Picking out a crystal with the right density from crystals of four elements

Here we search among 11 crystals of four elements for a density of 5.66 g/cm³. A result within 0.10 g/cm³ counts as a match. We calculate the candidates one after another with SevenNet-l3i5 in SevenNet 0.13.0.

We already know the mean atomic mass of every candidate. It is shown in the table below.

| candidate | structure | mean atomic mass (u) |
|---|---|---|
| AlGaIn2N4 | R3m | 47.8 |
| MgTaNbO6 | P-42_1m | 43.8 |
| TiFeNi3Pd3 | P-4m2 | 74.9 |
| TiMn2SnO6 | R3 | 37.2 |
| AlAgTeS | I2_12_12_1 | 73.6 |
| Ba2HfTiO6 | Fm-3m | 59.7 |
| LiTi4CuS8 | F-43m | 37.0 |
| Ga5Sb2PN2 | Cm | 65.1 |
| YCu2SiGe | I4mm | 63.3 |
| LiLaNb2O7 | I-4m2 | 40.3 |
| Na6ZnAlSn | C2/m | 38.8 |

Let us use what is already known about crystals of four elements. For these crystals, earlier results show that a higher mean atomic mass mostly comes with a higher density, and this helps us decide which candidate to try.

Our first choice is TiMn2SnO6, and the calculation gives 5.20 g/cm³. Since the value is too low, a crystal with a higher mean atomic mass is chosen next. This is Na6ZnAlSn, with 38.8 u, and it gives 2.27 g/cm³. The result for Na6ZnAlSn does not follow the rule of thumb and moves away from the target. So we should not rely on the mean atomic mass alone. The search continues. Since the value is too low, a crystal with a higher mean atomic mass is chosen next. This is Ga5Sb2PN2, with 65.1 u, and it gives 5.62 g/cm³. This lies close enough to 5.66 g/cm³, so the search ends with this crystal after three runs.